Locating a target value of effective hole mass among crystals of space group P3m1

This section describes a search among 12 crystals of space group P3m1 for an effective hole mass of 0.722 mₑ (tolerance 0.040 mₑ). Candidates were calculated sequentially with PBE in VASP 6.6.1. Earlier calculations provide the minimum direct gap for every candidate. These values are collected in the following table.

<table>
<tr><th>candidate</th><th>minimum direct gap (eV)</th></tr>
<tr><td>CsAu3AsCl</td><td>0.8</td></tr>
<tr><td>MgZn2SnO4</td><td>0.7</td></tr>
<tr><td>ZnPb2S3</td><td>1.6</td></tr>
<tr><td>Si3Sn2C5</td><td>1.9</td></tr>
<tr><td>SnC</td><td>0.7</td></tr>
<tr><td>ZnSnTeSe</td><td>1.1</td></tr>
<tr><td>ZnCd3Te4</td><td>0.6</td></tr>
<tr><td>Al3InN4</td><td>1.3</td></tr>
<tr><td>Al3B3PN5</td><td>1.1</td></tr>
<tr><td>Zn5PbS6</td><td>1.3</td></tr>
<tr><td>MgSn5O6</td><td>1.2</td></tr>
<tr><td>BeCdHgTe3</td><td>0.4</td></tr>
</table>

Previous results for crystals of space group P3m1 show a general tendency for the effective hole mass to be larger when the minimum direct gap is larger, and candidates were chosen with this in mind.

Starting with CsAu3AsCl, the calculated effective hole mass is 0.330 mₑ. This is too low, so a crystal with a larger minimum direct gap was chosen next: ZnSnTeSe, with a minimum direct gap of 1.1 eV. It gives 0.484 mₑ. From the last two results, a linear estimate gives a minimum direct gap of approximately 1.6 eV. Among the candidates not yet calculated, ZnPb2S3 (1.6 eV) is nearest, and its value is 0.711 mₑ. This crystal meets the requirement, and no further candidates were examined.